## Worked solution: matching the density of AlGa3O6 (Cm) by choice of strain along [010] under uniaxial stress

Question: for which strain along [010] under uniaxial stress is the density of AlGa3O6 (Cm) equal to 5.487 g/cm³, within 0.004 g/cm³? I settle it with calculations at the PET-MAD-S 1.6+D3(BJ) level in UPET. Only the following settings can be computed: -1.6, -0.8, 0, +0.8 and +1.6 %.

I start at 0 %, which gives 5.464 g/cm³.

The result is too low. I know that stretching a crystal usually lowers its density, so the next setting is -0.8 %. It gives 5.487 g/cm³.

That is close enough to the target of 5.487 g/cm³, and I stop.